### Worked example: choosing from crystals of space group P6_3/mmc that contain arsenic by elastic constant C33

Which of 9 crystals of space group P6_3/mmc that contain arsenic has an elastic constant C33 of 30.12 GPa, to within 1.00 GPa? The elastic constant C33 is calculated with PET-MAD-S 1.6 in UPET, one candidate at a time.

We begin with the formation energy of each candidate, known from previous calculations and set out below.

| candidate | formation energy (eV/atom) |
|---|---|
| NaCuAs | -0.306 |
| K2HgAs | -0.370 |
| BaAgAs | -0.957 |
| K2AgAs | -0.374 |
| CaInAs | -0.483 |
| LiBeAs | -0.544 |
| NaAgAs | -0.207 |
| BeInAs | -0.012 |
| NaAuAs | -0.372 |

In earlier results for crystals of space group P6_3/mmc that contain arsenic, those with a higher formation energy have mostly had a lower elastic constant C33, so we choose candidates with this in mind.

The search opens with BaAgAs, which gives 76.20 GPa. Too high, so a higher formation energy is wanted. We take NaCuAs (-0.306 eV/atom), which yields 44.51 GPa. Since the value is too high, we choose BeInAs, with a higher formation energy of -0.012 eV/atom, and obtain 29.74 GPa. This crystal is therefore the one we wanted, found after three runs.